For BN (P-6m2), the question is which biaxial strain in the (0001) plane gives a density of 2.361 g/cm³ within 0.007 g/cm³. Each run is a rev-vdW-DF2 calculation in Quantum ESPRESSO. Calculations are available only at -1, 0, +1 and +2 %.

The search begins at 0 % with a result of 2.312 g/cm³.

So far the value is too low. It is known that stretching a crystal usually lowers its density. Accordingly -1 % is tried next and yields 2.362 g/cm³.

The result lies within the tolerance, and the search stops here.

Interpolation between the runs puts the exact value of 2.361 g/cm³ at about -0.98 %.